## Search over biaxial strain in the (001) plane for a chosen volume per atom of Hf2SiGeO8 (I-4)

Aim of these runs: find the biaxial strain in the (001) plane at which the volume per atom of Hf2SiGeO8 (I-4) comes to 9.807 Å³ within 0.010 Å³. Method: PBEsol, program: VASP 6.6.1. My calculations are restricted to -0.8, 0, +0.8 and +1.6 %, so the answer has to come from those runs.

The first setting I try is 0 %. Result: 9.902 Å³. Stretching a crystal usually gives it more volume. With the current value too high, that points me to -0.8 %, and the run there gives 9.812 Å³. Close enough to 9.807 Å³. I stop the search after two runs.